Search over pressure for a target mean nearest-neighbour distance in Ag2Te (F-43m)

At which pressure does the mean nearest-neighbour distance of Ag2Te (F-43m) come to 2.8482 Å, within 0.0020 Å? The question was answered with PBE calculations carried out in VASP. Runs are available at 0, 0.5, 1 and 2 GPa and at no other settings, which means the setting in question can only be one of these.

A first calculation at 0 GPa yields 2.8776 Å. It is known that pressure usually brings the atoms closer together. With the current value too high, this pointed the search toward 0.5 GPa, and the run there gave 2.8696 Å. A straight line through the last two runs reaches the target at about 1.84 GPa, so the nearest available setting, 2 GPa, is taken next and gives 2.8476 Å. That is close enough to 2.8482 Å to fall within the tolerance, and no further runs were needed.

The following table gathers these runs, ordered as they were performed.

```
pressure (GPa)  mean nearest-neighbour distance (Å)
0                                            2.8776
0.5                                          2.8696
2                                            2.8476
```